Finding a target effective hole mass among crystals of three elements

My aim was to find a crystal among 13 crystals of three elements with an effective hole mass of 0.35 mₑ, allowing a deviation of 0.04 mₑ. Each candidate was calculated separately with LDA in CP2K. For each candidate, the minimum direct gap is known from earlier calculations, as shown in the following table.

| candidate | structure | minimum direct gap (eV) |
|---|---|---|
| Cd3Se2S | Imm2 | 0.5 |
| CdHgI4 | P-4m2 | 1.4 |
| Y2InN3 | I4/mmm | 0.6 |
| Zn5HgSe6 | Pm | 0.6 |
| ScInN2 | I-42d | 2.4 |
| Al3InSb4 | R3m | 0.9 |
| AlGa2Sb3 | P3m1 | 0.4 |
| Ga4N3F3 | C2 | 1.4 |
| SnSeS | P1 | 0.9 |
| Mg5Se2S3 | R3m | 2.4 |
| Y2AlN3 | Immm | 0.9 |
| Ga3AlN4 | Cm | 2.5 |
| Al3BN4 | Cm | 4.2 |

For crystals of three elements, earlier results suggest that the effective hole mass is mostly larger when the minimum direct gap is larger. I used this rule to pick candidates. The first candidate I calculated was Y2AlN3, and its effective hole mass came out as 0.42 mₑ. Since the result was above the target, I moved to a smaller minimum direct gap and tried Y2InN3 (0.6 eV), which gave 0.37 mₑ. This crystal is the one I was looking for, so the search ended there.